The search covers 14 crystals of space group P2/m, looking for a Debye temperature of 344 K give or take 30 K. Each candidate is calculated in turn, with MACE-MPA-0+D3(BJ) in MACE. Earlier calculations give the mean nearest-neighbour distance of each candidate, as listed below.

| candidate | mean nearest-neighbour distance (Å) |
|---|---|
| TlCu7O4 | 1.911 |
| HfGeSn2O8 | 2.005 |
| Si3GeO8 | 1.798 |
| GaInCu2O4 | 1.908 |
| BaSrP4O12 | 1.805 |
| LiCu7O4 | 1.826 |
| AlGa3InN5 | 2.114 |
| LiInBi4Sb4Te14 | 3.018 |
| Mg4TiSnO8 | 2.007 |
| Al2GaInCu4O8 | 1.894 |
| SrCaLi8B4O12 | 1.646 |
| BaSrBi4O12 | 2.199 |
| Si3SnO8 | 1.820 |
| TiSi3O8 | 1.798 |

Among crystals of space group P2/m, a larger mean nearest-neighbour distance has mostly gone with a lower Debye temperature in earlier results. The search uses this as a guide, within crystals of space group P2/m. Si3SnO8 is calculated first and gives 904 K. Above the target, so the search moves to a larger mean nearest-neighbour distance. BaSrBi4O12, with 2.199 Å, gives 261 K. Joining the last two points with a straight line gives a mean nearest-neighbour distance near 2.150 Å. AlGa3InN5, with 2.114 Å, is nearest among the rest and gives 626 K. The search has come to an end with no match for 344 K. Judging by the results and the rule behind the search, the mean nearest-neighbour distance ought to be between 2.114 Å and 2.199 Å. None of the untried candidates sits in that band. Of those tried, BaSrBi4O12 was nearest, with 261 K.